This memo sets out a search among 11 films with (010) faces for an electron affinity of 4.10 eV within 0.10 eV, calculating one candidate at a time with WC in SIESTA. Earlier calculations give the following values of band gap for the candidates.

| candidate | crystal structure | film | band gap (eV) |
|---|---|---|---|
| Ta3N5(010) | Cmcm | 10.2 Å | 1.304 |
| YScO3(010) | P2_1/m | 7.5 Å | 3.621 |
| La3B3Se2O7(010) | – | 8 Å, Se at the surface | 1.644 |
| KNa2Cl3(010) | Immm | 11.8 Å | 5.203 |
| LiAg2Br3(010) | Cmmm | 8.4 Å | 1.128 |
| SnSiO4(010) | Cmmm | 6.4 Å | 1.365 |
| PbCO3(010) | Pnma | 5.2 Å | 3.710 |
| LaBO3(010) | – | 8 Å, O at the surface | 3.801 |
| Sn2Sb2Se5(010) | Cm | 5.9 Å | 1.051 |
| CaO2(010) | C2/c | 7.1 Å | 2.648 |
| ZnCu2GeSe2S2(010) | Pmn2_1 | 13.2 Å | 0.658 |

Earlier results for films with (010) faces show that those with a larger band gap mostly have a smaller electron affinity. This guides the choice of candidates.

Starting with La3B3Se2O7(010), the electron affinity comes out at 3.31 eV. Next comes Sn2Sb2Se5(010), chosen for its smaller band gap of 1.051 eV because the last result was too low, and it yields 3.67 eV. The value falls short of the target. We therefore moved to ZnCu2GeSe2S2(010), whose band gap is smaller at 0.658 eV, and obtained 4.44 eV. Search closed after three runs. On the results to date and the rule used to guide the search, the required crystal should have a band gap between 0.658 eV and 1.051 eV. None of the candidates not yet tried falls within that range. The nearest result was that of ZnCu2GeSe2S2(010), at 4.44 eV.